Which share of Br replaced by Cl gives CsLiBr2 (P4/nmm) a formation energy of -1.8323 eV/atom, within 0.0090 eV/atom? This is determined with PBE in VASP 6.6.1. Calculations can be run at 0, 25, 50, 75 and 100 % only.

A first run at 25 % yields -1.7921 eV/atom. This is too high, and one run does not show which way to go. A second run at 50 % gives -1.8314 eV/atom. That is close enough to the target, so the search stops here.